Which of 12 crystals of three elements has an elastic constant C11 of 409 GPa, within 10 GPa, is settled here by calculating the candidates one after another with GFN1-xTB in tblite 0.8.0. For each candidate, the mean nearest-neighbour distance is already known from earlier calculations and is given in the following table.

| candidate | structure | mean nearest-neighbour distance (Å) |
|---|---|---|
| Ti3SeS2 | P-6m2 | 2.561 |
| Ti4MoC5 | R-3m | 2.142 |
| B4PN3 | P-43m | 1.667 |
| AlGa4As5 | R3m | 2.473 |
| GaIn2P3 | P3m1 | 2.495 |
| Si4SnC5 | I-4m2 | 1.937 |
| Al2GaAs3 | I-4m2 | 2.431 |
| Ga3In2P5 | R3m | 2.446 |
| TaSi4C5 | R3m | 1.941 |
| In4SbP3 | P-43m | 2.617 |
| In3AsP2 | I-4m2 | 2.590 |
| Si2GeSn | P31m | 2.459 |

As earlier results for crystals of three elements show, those with a larger mean nearest-neighbour distance tend to have a lower elastic constant C11, which serves as a guide in choosing candidates.

With Ti3SeS2 as the first candidate, the result is 113 GPa. Next comes TaSi4C5, chosen for its smaller mean nearest-neighbour distance of 1.941 Å because the last result was too low, and it yields 340 GPa. From a straight line through the last two points, a mean nearest-neighbour distance of about 1.753 Å should meet the target. The nearest candidate left is B4PN3, at 1.667 Å, giving 538 GPa. According to a linear estimate from the last two results, the target lies at a mean nearest-neighbour distance of about 1.846 Å. Among those left, Si4SnC5 is nearest (1.937 Å) and gives 409 GPa. Here the tolerance is met, and this crystal is the one that was looked for.